Among 12 crystals of space group C222, a crystal with a mean nearest-neighbour distance of 2.3836 Å, within 0.0500 Å, is sought. Each candidate is calculated in turn with PBEsol using VASP 6.6.1.

For every candidate, the mean atomic mass is known in advance, as listed here.

| candidate | mean atomic mass (u) |
|---|---|
| Ti3Al4Ni2 | 40.99 |
| GeC2O6 | 21.41 |
| Ta3Si4As2 | 89.45 |
| Ta2CrSi6 | 64.71 |
| NbMo2Si6 | 50.37 |
| Al4GaInP6 | 39.86 |
| ZrTi2NbSi6Ge2 | 49.47 |
| SnC2O6 | 26.53 |
| SiGeSn2 | 84.53 |
| Nb3MoO8 | 41.89 |
| Cd2TeSe | 107.85 |
| TaNb2Ge6 | 89.17 |

Earlier results for crystals of space group C222 show that a higher mean atomic mass mostly comes with a larger mean nearest-neighbour distance. This trend guides the choice of candidates.

For ZrTi2NbSi6Ge2, the first candidate, the mean nearest-neighbour distance comes out as 2.5819 Å.

Since the value exceeds the target, a crystal with a lower mean atomic mass is chosen next. This is Al4GaInP6, at 39.86 u, which gives 2.3785 Å.

The result agrees with the target of 2.3836 Å within the tolerance. The search ends with this crystal.